The maximum zone-centre phonon frequency without LO shift of GaInTeSe (P-3m1) depends on the biaxial strain in the (0001) plane. Which biaxial strain in the (0001) plane gives 243 cm⁻¹, within 1 cm⁻¹? r2SCAN+rVV10 calculations in VASP are used to find out. Runs are available only at -1, 0, +1 and +2 %.

The search starts at 0 %. The result is 257 cm⁻¹. The value is above the target. With one run the direction is not known, so the second run is at +2 %. Result: 243 cm⁻¹. This meets the target of 243 cm⁻¹. No further runs.